The question here is which of 11 crystals of the Cu3Au type has a Young's modulus of 268 GPa, within 10 GPa. We calculate the Young's modulus for one candidate at a time with WC in SIESTA.

Here is the mean nearest-neighbour distance of each candidate, taken from earlier calculations.

| candidate | mean nearest-neighbour distance (Å) |
|---|---|
| MnZn3 | 2.64 |
| NbZn3 | 2.73 |
| ZnAg3 | 2.83 |
| FeAu3 | 2.84 |
| BaIn3 | 3.49 |
| Pt3Ru | 2.75 |
| CuAu3 | 2.82 |
| Ni3Ru | 2.51 |
| Pd3Ru | 2.72 |
| Li3Cu | 2.75 |
| TiZn3 | 2.72 |

In earlier results for crystals of the Cu3Au type, the crystals with a lower Young's modulus were mostly the ones with a larger mean nearest-neighbour distance, so we use the mean nearest-neighbour distance to guide the search.

The first candidate is BaIn3, and its Young's modulus comes out as 52 GPa.

That is too low, so we pick a crystal with a smaller mean nearest-neighbour distance next: ZnAg3, whose mean nearest-neighbour distance is 2.83 Å. It gives 97 GPa.

The result is below the target, so we move to a smaller mean nearest-neighbour distance and try MnZn3, at 2.64 Å. It gives 183 GPa.

Too low, so the next candidate should have a smaller mean nearest-neighbour distance. We take Ni3Ru (2.51 Å) and get 272 GPa.

So this crystal matches within the tolerance, and the search stops here.